For BN (wurtzite), the strain along [1-100] under uniaxial stress is varied until the uniaxial stress equals 18.068 GPa within 2.000 GPa. All runs use PET-OMAD-S in UPET 0.3.1. Only the settings -2.4, -1.2, +1.2 and +2.4 % can be used for runs.

First, -1.2 % is tried, giving -10.537 GPa. So far the result is too low. It is known that more stretching needs more tensile stress. The next setting was therefore +2.4 %, which gave 19.333 GPa. The target of 18.068 GPa is met within the tolerance. The search is complete after two runs.